## HfWN2 (P-6): finding the share of W replaced by Ta that gives a chosen density of states near the Fermi level

We seek the share of W replaced by Ta at which the density of states near the Fermi level of HfWN2 (P-6) comes to 0.288 states/eV per atom, within 0.030 states/eV per atom. Each run is a calculation with PBE in CP2K. Runs are possible at 0, 33.3, 66.7 and 100 % and at no other setting.

We begin at 33.3 %. The result is 0.170 states/eV per atom. This is too low. One run does not show which way to go, so a second run follows at 0 %. It gives 0.144 states/eV per atom. The direction was wrong, so the search reverses. The run at 66.7 % gives 0.231 states/eV per atom. The target is still ahead. The next setting, 100 %, gives 0.366 states/eV per atom. The search ends without a setting that meets the tolerance. The target of 0.288 states/eV per atom is bracketed by the results for 66.7 % and 100 %, which are neighbours. Of these, 66.7 % comes closest, with 0.231 states/eV per atom. Between the two results, a straight line meets the target near 81 %.